The target is a volume per atom of 28.58 Å³ for Ga2SbAs (P3m1), within 0.30 Å³. The setting to vary is share of Ga replaced by In. Each run uses PBE in VASP. The settings at which a calculation may be performed are restricted to 0, 25, 50, 75 and 100 %.

The search begins at 100 %. There the value is 33.03 Å³.

The first run used a setting at one end of the range. Its result was too high. Only settings on one side remain. The next run uses 75 %. It gives 31.42 Å³.

A linear estimate from the last two runs points to about 31 %. The run at 25 % is the nearest possible. Its value is 28.41 Å³.

This result is within the tolerance. In total the search used three runs.